The question is which of 14 crystals with the Heusler structure has an elastic constant C11 of 100.1 GPa to within 10.0 GPa. The elastic constant C11 is obtained candidate by candidate from PBE calculations in GPAW 26.7.0.

Each candidate has already had its volume per atom calculated, and these earlier results are summarised below.

<table>
<tr><th>candidate</th><th>volume per atom (Å³)</th></tr>
<tr><td>NbAlRu2</td><td>14.768</td></tr>
<tr><td>Zn2AgAu</td><td>16.087</td></tr>
<tr><td>CdAg2Ge</td><td>19.256</td></tr>
<tr><td>LiMg2Pt</td><td>16.631</td></tr>
<tr><td>LiGa2Ag</td><td>16.716</td></tr>
<tr><td>Li2AlAg</td><td>15.540</td></tr>
<tr><td>Ta2CoMo</td><td>15.724</td></tr>
<tr><td>TaWMo2</td><td>16.347</td></tr>
<tr><td>CuAg2Sn</td><td>18.084</td></tr>
<tr><td>LiIn2Pt</td><td>18.045</td></tr>
<tr><td>LiMgPd2</td><td>14.902</td></tr>
<tr><td>ZrCdCu2</td><td>16.419</td></tr>
<tr><td>RuWMo2</td><td>15.489</td></tr>
<tr><td>LiMg2Zn</td><td>18.167</td></tr>
</table>

Within crystals with the Heusler structure, those with a larger volume per atom have in earlier results mostly shown a lower elastic constant C11, so the volume per atom serves as a guide when choosing among the candidates. Beginning with RuWMo2, we find an elastic constant C11 of 357.3 GPa. The value is too high. A larger volume per atom should help, so we take LiIn2Pt, whose volume per atom is 18.045 Å³, and obtain 101.3 GPa. We have therefore found the crystal in question and can stop here.